Among 10 crystals of space group R3m that contain sulfur, we look for one with a mean nearest-neighbour distance of 2.6426 Å, to within 0.0100 Å. Candidates are calculated one after another with Stillinger-Weber in LAMMPS. The mean atomic mass is already known for each candidate and is listed below.

```
candidate     mean atomic mass (u)
Cd2Hg6Te6SeS                 144.1
Cd2SeS                        84.0
Zn4CdTeS4                     63.0
Zn2Cd2TeSe2S                  84.1
Zn3Cd5Se7S                    83.9
Zn2SeS                        60.4
ZnCd3TeS3                     78.3
ZnCd3Te3S                    102.2
Zn5TeS4                       58.3
Zn3CdSe3S                     72.2
```

In earlier results for crystals of space group R3m that contain sulfur, the mean atomic mass and the mean nearest-neighbour distance mostly rise together: a higher mean atomic mass, a larger mean nearest-neighbour distance. This trend guides the search among the candidates.

Cd2Hg6Te6SeS is calculated first and gives 2.6757 Å. Too high. Next is a crystal with a lower mean atomic mass, namely Zn2Cd2TeSe2S (84.1 u), which gives 2.5066 Å. The last result is too low, so the next candidate has a higher mean atomic mass: ZnCd3Te3S, with 102.2 u. It gives 2.5682 Å. The search ends without a match. From the results so far and the rule that guided the search, the wanted crystal should have a mean atomic mass between 102.2 u and 144.1 u, but none of the untried candidates falls in that interval. The closest result was that of Cd2Hg6Te6SeS, at 2.6757 Å.